**Selecting from crystals of space group P3m1 that contain nitrogen a crystal of given density of states near the Fermi level**

Which of 11 crystals of space group P3m1 that contain nitrogen has a density of states near the Fermi level of 0.461 states/eV per atom, within 0.020 states/eV per atom? Calculations with PBEsol in VASP 6.6.1 answer this, one candidate at a time.

The table below gives the volume per atom of every candidate, taken from earlier calculations.

```json
[
  {"candidate": "HfTiVN3", "volume per atom (Å³)": 9.730},
  {"candidate": "ZrHfTiN3", "volume per atom (Å³)": 10.844},
  {"candidate": "TaCrWN3", "volume per atom (Å³)": 9.648},
  {"candidate": "TiV2MoN4", "volume per atom (Å³)": 9.031},
  {"candidate": "TaMoCN", "volume per atom (Å³)": 10.521},
  {"candidate": "B3SbAsN", "volume per atom (Å³)": 12.607},
  {"candidate": "Ga3As2N", "volume per atom (Å³)": 18.759},
  {"candidate": "VWN2", "volume per atom (Å³)": 11.090},
  {"candidate": "Hf2NbCN2", "volume per atom (Å³)": 11.302},
  {"candidate": "TaVN", "volume per atom (Å³)": 11.828},
  {"candidate": "Ta2WCN2", "volume per atom (Å³)": 10.581}
]
```

Earlier results for crystals of space group P3m1 that contain nitrogen show that those with a larger volume per atom mostly have a lower density of states near the Fermi level. This guides the choice among the candidates.

For the first candidate, TaCrWN3, the density of states near the Fermi level is found to be 0.591 states/eV per atom. Being too high, this points towards a larger volume per atom. The candidate Hf2NbCN2, with a volume per atom of 11.302 Å³, gives 0.289 states/eV per atom. The last two results, read as a straight line, place the target at a volume per atom of about 10.360 Å³. This points to TaMoCN, the nearest of the remaining candidates at 10.521 Å³, which gives 0.260 states/eV per atom. Contrary to the rule of thumb, TaMoCN takes the result further from the target, which shows that the volume per atom is not the only factor at work. We continue the search all the same. As the last result is too low, we move to HfTiVN3, whose volume per atom is smaller at 9.730 Å³, and obtain 0.479 states/eV per atom. With this value inside the tolerance, the crystal in question has been found.